Target: an ionisation energy of 4.716 eV, with a tolerance of 0.030 eV, from a pool of 9 sheets that contain germanium. We calculate candidates one by one with PBEsol in GPAW with local orbitals. Earlier calculations give the band gap of each candidate. The table below lists them.

```
candidate    band gap (eV)
Si3GeSn2P6           1.468
GeBi2Te4             1.010
ZnGeCl6              2.596
Sc2GeTe4             0.793
Ge2SeS               1.040
Si6GeSn5P12          1.361
GeSb2Te4             0.760
GeS                  1.310
Si3Ge2SnP6           1.609
```

Earlier results for sheets that contain germanium show that those with a larger band gap mostly have a higher ionisation energy. We use this to choose the next candidate.

We start with Ge2SeS: 4.521 eV.

Since that is too low, we choose Si6GeSn5P12, with a larger band gap of 1.361 eV, and obtain 5.431 eV.

Too high, which points to a smaller band gap. GeS, at 1.310 eV, gives 4.728 eV.

The search stops with this crystal, since it is the one we were looking for.